Finding a target elastic constant C13 among crystals that contain antimony

We search 8 crystals that contain antimony for an elastic constant C13 of 50 GPa within 1 GPa, running LDA in Quantum ESPRESSO for one candidate after another.

The volume per atom of each candidate is known from earlier calculations:

| candidate | structure | volume per atom (Å³) |
|---|---|---|
| AlB2SbP2 | P3m1 | 16.3 |
| AlGa2SbP2 | P3m1 | 22.2 |
| LiSbTe2 | R-3m | 26.5 |
| Al4Sb3As | P3m1 | 26.9 |
| B6Sb5P | P3m1 | 16.4 |
| Al2SbAs | R3m | 25.3 |
| AlSb | wurtzite | 28.4 |
| Al2InSb3 | I-4m2 | 30.0 |

Among crystals that contain antimony, a larger volume per atom has mostly gone with a lower elastic constant C13 in earlier results. The search uses this to pick candidates. Starting with Al2SbAs, we obtain an elastic constant C13 of 35 GPa. Too low. The next candidate, AlB2SbP2, has a smaller volume per atom of 16.3 Å³ and gives 49 GPa. This is the crystal the search was looking for.